# Which biaxial strain in its plane gives the target mean nearest-neighbour distance for BN (single layer)

I wanted to find the biaxial strain in its plane at which BN (single layer) had a mean nearest-neighbour distance of 1.458 Å, to within 0.002 Å, and ran Tersoff calculations in LAMMPS to find it. Only the settings 0, +1, +2 and +3 % were available for runs, so I could not check anything in between.

The starting point was 0 %, and the run there gave 1.442 Å. The result so far was too low, and stretching a crystal usually moves its atoms apart. That pointed to +1 % as the next setting, which gave 1.457 Å. Since that was close enough to 1.458 Å, no further runs were needed.